A target density of 5.89 g/cm³ for AlN (wurtzite), within 0.10 g/cm³, is approached by varying the share of Al replaced by Ga, with each run computed using PET-OMat-S in UPET. The search was confined to the discrete settings 0, 25, 50, 75 and 100 %.

The first run, at 75 %, gives 5.29 g/cm³.

This falls short of the target, and with only one run available the direction of change is unknown. A run at 50 % gives 4.63 g/cm³.

Linear estimation based on the last two runs gives a setting of about 98 %. The run at 100 %, the closest available, results in 5.91 g/cm³.

This result is within the tolerance, so the search was concluded.